The volume per atom of crystals of space group C2/m: a search for a target value

The task is to find, among 15 crystals of space group C2/m, a crystal with a volume per atom of 13.9 Å³, give or take 0.5 Å³. Calculations with PBE, carried out in the unnamed plane-wave code, are made for one candidate after another.

Below, the candidates are listed together with their mean atomic mass, which is already known.

| candidate | mean atomic mass (u) |
|---|---|
| Sc4Al3InN8 | 30.5 |
| KScHf2O6 | 53.7 |
| Ge3SnC4 | 48.1 |
| NaAuO2 | 63.0 |
| Ti2SiGe | 49.1 |
| Y2Sc2InN5 | 45.3 |
| InAuSn | 143.5 |
| Nb3Co8 | 68.2 |
| Sc8P3I3 | 59.5 |
| InAu7O4 | 129.8 |
| NaVO2 | 26.5 |
| Na2AgBi3S6 | 81.1 |
| NbMo3N4 | 54.6 |
| AlGaW2B2 | 81.0 |
| BaSrPd4P4 | 77.5 |

Earlier results for crystals of space group C2/m show that those with a higher mean atomic mass mostly have a larger volume per atom as well. This trend guides the choice of which candidate to try next.

Our first calculation is for Sc4Al3InN8, and it returns a volume per atom of 10.6 Å³. Since the value lies below the target, we turn to a crystal with a higher mean atomic mass, namely KScHf2O6 with 53.7 u, and obtain 16.1 Å³. If the last two results are joined by a straight line, the target falls at a mean atomic mass of about 44.4 u. The nearest candidate still available is Y2Sc2InN5, at 45.3 u, with a result of 13.1 Å³. The linear estimate based on the two most recent results is a mean atomic mass of about 47.5 u. Ge3SnC4 comes closest among the remaining crystals, at 48.1 u, and gives 13.7 Å³. With that, the search is over, since this crystal matches the target within the tolerance after four runs.